For Si (C2/m), the biaxial strain in the (001) plane is varied until the maximum zone-centre phonon frequency without LO shift reaches 523.88 cm⁻¹, within 0.60 cm⁻¹. Each value comes from PBEsol in the unnamed code. Settings available for runs: -0.8, 0, +0.8 and +1.6 %. Intermediate values are not covered.

A first run at −0.8 % yields 536.03 cm⁻¹. +0.8 % is tried next and gives 528.60 cm⁻¹. It was the only direction left, because the first run used an extreme setting and its value was too high. The last two runs, joined by a straight line, point to about +1.82 %. The closest setting we can use is +1.6 %, giving 523.76 cm⁻¹. With this result inside the tolerance, the search is complete.